The question was at which share of O replaced by S the band gap of CaTiO3 (I4/mcm) reached 2.38 eV, within 0.02 eV. I answered it with calculations using BEEF-vdW in VASP. All structures had been relaxed with HSE06 first, and the calculations here were done on those. The set of settings open to calculation was 0, 16.7, 50 and 83.3 %, and nothing else.

My first run was at 50 %. It gave 0.74 eV. The value was below the target, but a single run gave no direction, so I tried 0 % as well. That gave 2.37 eV. With that run inside the tolerance, the search was complete after two runs.